Calculations with PBEsol in Quantum ESPRESSO 7.5 were used to find the biaxial strain in the (111) plane that brings the density of SiC (zinc blende) to 3.284 g/cm³ within 0.010 g/cm³. The computed settings are restricted to -2, -1, 0, +1 and +2 %.

The first run, at 0 %, gives 3.222 g/cm³.

Because stretching a crystal usually lowers its density and the present value is too low, setting -1 % was taken next. It gave 3.280 g/cm³. This value lies within the tolerance of the target, and the search stops here.